Searching among films that contain indium for a target ionisation energy

We want a crystal with an ionisation energy of 5.5 eV, within 0.1 eV, from a list of 11 films that contain indium. Method: PBE+D3(BJ), program: CP2K, one candidate per run. Before these calculations, all structures had been relaxed with PBEsol. Below is the band gap per candidate, as found in earlier calculations.

| candidate | crystal structure | film | band gap (eV) |
|---|---|---|---|
| InN(110) | zinc blende | 8.8 Å | 0.5 |
| In2PN(11-20) | P3m1 | 5.7 Å | 0.6 |
| AlGa3In2N6(10-10) | P31m | 14.8 Å | 1.3 |
| AlInP2(010) | Cm | 8.0 Å | 1.9 |
| In2S3(0001) | R-3c | 5.9 Å | 1.4 |
| Al2GaInN4(010) | Cm | 4.8 Å | 1.1 |
| Al2In3Sb4As(11-20) | R3m | 8.9 Å | 0.8 |
| AlInO3(100) | C2/m | 18.9 Å | 2.5 |
| Ga2InAs2P(11-20) | P3m1 | 6.1 Å | 0.4 |
| Ga3In2As4P(100) | I-4m2 | 4.1 Å | 1.3 |
| GaIn2N3(11-20) | P3m1 | 6.8 Å | 0.8 |

The choice is guided by earlier results for films that contain indium, where a larger band gap mostly came with a higher ionisation energy.

Run 1 is Al2GaInN4(010), and the ionisation energy comes out as 5.3 eV.

Below target. Next is AlGa3In2N6(10-10), with a larger band gap (1.3 eV). Result: 5.4 eV.

This one fits 5.5 eV within the tolerance, so the search ends here after two runs.